### TiAl (P4/mmm): adjusting pressure to reach a required lattice parameter c

The task is to find the pressure at which TiAl (P4/mmm) has a lattice parameter c of 3.9446 Å, to within 0.0040 Å. Calculations with PBEsol, run in Quantum ESPRESSO 7.5, are used for this. Calculations are available only at the following settings: 0, 3, 6 and 9 GPa.

We begin at 0 GPa, which yields 4.0292 Å. The current value is too high, and pressure usually shortens the lattice parameters. Accordingly, 3 GPa is chosen next. It gives 3.9975 Å.

From a linear estimate based on the last two runs, the target should be reached at roughly 8.0 GPa. The nearest available setting is 9 GPa, so the next run is made there. It gives 3.9419 Å. The target is reached within the tolerance after three runs, and the search ends here.

The table that follows summarizes every run above, ordered as performed.

| pressure (GPa) | c (Å) |
|---|---|
| 0 | 4.0292 |
| 3 | 3.9975 |
| 9 | 3.9419 |